Finding the biaxial strain in the (111) plane that gives Sr3SbN (Pm-3m) the wanted volume per atom

We want to find the biaxial strain in the (111) plane at which Sr3SbN (Pm-3m) has a volume per atom of 28.0 Å³, give or take 0.1 Å³. To find it, we run PBEsol in Quantum ESPRESSO 7.5. We can only run the calculation at a fixed set of settings, namely 0, +0.8, +1.6 and +2.4 %.

At 0 %, the first calculation comes out at 27.0 Å³. The current value is too low. It is known that stretching a crystal usually gives it more volume. Following that, the next setting is +0.8 %, with a result of 27.3 Å³. A straight line through the last two results hits the target at roughly +2.67 %. The nearest setting to that is +2.4 %, which gives 28.0 Å³. So the result falls within the tolerance, and the search is finished after three runs.